The question addressed here is which biaxial strain in the (001) plane yields a density of states near the Fermi level of 0.82 states/eV per atom for YVAs2 (P4/mmm), within 0.01 states/eV per atom. It is answered by PBEsol calculations in VASP 6.6.1. Runs are possible at -3, -1.5, 0, +1.5 and +3 % only, and no other settings were considered.

The initial run is performed at 0 % and gives 0.77 states/eV per atom. The result falls short of the target. The direction of change cannot be inferred from one run alone, so a second run is made at -3 %. It gives 0.71 states/eV per atom. The straight line through the two latest values crosses the target at roughly +2.5 %. Accordingly, +3 % is chosen as the nearest available setting, and 0.82 states/eV per atom is obtained. The target value, 0.82 states/eV per atom, is thus reached within the tolerance, and the search was stopped.